For Si (diamond), the thickness of a hydrogen-capped film with (001) faces is sought at which the electron affinity amounts to 3.551 eV, with a tolerance of 0.020 eV. Calculations with HSE06 in VASP serve to find it. The geometries had been obtained in advance by relaxation with PBEsol. The settings open to calculation are restricted to 4.1, 6.8, 9.5 and 12.2 Å.

The search is begun at 4.1 Å, where 3.157 eV is obtained. The first run was made at the outermost setting available, and the value it gave lies below the target. Only settings on one side therefore remain, and the next run is made at 9.5 Å, which gives 3.539 eV. With this result the target of 3.551 eV is reached within the tolerance, and the search is ended.